### Finding a match for a given formation energy in crystals that contain tantalum

Task: find which of 17 crystals that contain tantalum has a formation energy of −2.56 eV/atom, within 0.10 eV/atom. The formation energy is calculated for one candidate at a time, with PBE in Quantum ESPRESSO. The search starts from the known mean atomic mass of each crystal, listed here.

```
candidate           mean atomic mass (u)
ZrTaAlC (P-6m2)                     77.8
Ta4Nb2N3 (C2/m)                    105.7
TaVO4 (P2_1)                        49.3
TaNbP2O10 (P4mm)                    35.4
Ba2TaAlO6 (Fm-3m)                   57.9
ScTaO4 (Pbcn)                       48.3
TaVSiC (R3m)                        68.0
TaAlCoCu (P4mm)                     82.6
TaNbC2 (Fd-3m)                      74.5
ZrTa5C6 (P-3m1)                     89.0
TaNb2VC4 (R3m)                      58.2
Ta6AuSb (Pm-3)                     175.6
TaSi2 (P6_422)                      79.0
TaIr3 (Cu3Au type)                 189.4
Ta2PtWGe4 (Pm)                     128.9
Ta2Nb3C2N3 (Amm2)                   70.7
TaNbAsP (P3m1)                      94.9
```

Guide for the choice: among crystals that contain tantalum, a higher mean atomic mass has mostly come with a higher formation energy in earlier results.

Start: TaAlCoCu, with a formation energy of −0.24 eV/atom. Above target. Next candidate: TaNbP2O10, whose mean atomic mass is lower at 35.4 u. Result: −2.50 eV/atom. TaNbP2O10 meets the target with −2.50 eV/atom. The search took two runs.